This section searches 9 crystals of four elements for one with a minimum direct gap of 1.891 eV within 0.070 eV. Each candidate's minimum direct gap is calculated in turn with LAK, using VASP. Prior to these calculations, all structures had been relaxed using r2SCAN.

For each candidate, the mean atomic mass is available in advance, as follows.

```
candidate           mean atomic mass (u)
ZrHf2Pb3O9 (Cmmm)                  80.92
CaTiMoO6 (P312)                    31.10
KLiSn4Cl10 (I422)                  54.71
Sr2HfSnO6 (P4/mmm)                 56.84
Al2GaAs2P (P3m1)                   50.75
InPbAsSe (R3m)                    118.98
Ba2TaAsO6 (Fm-3m)                  62.65
ScAlBi2O6 (P4/mmm)                 58.59
PbSbS2Br (C2/m)                    94.60
```

For crystals of four elements, previous results indicate that the minimum direct gap is mostly smaller where the mean atomic mass is higher, and the search makes use of this.

Starting with KLiSn4Cl10 gives a minimum direct gap of 3.531 eV. This is too high, so a crystal with a higher mean atomic mass comes next: PbSbS2Br, whose mean atomic mass is 94.60 u. It gives 1.836 eV. That matches the target of 1.891 eV to within tolerance, so this crystal is the one sought, found after two runs.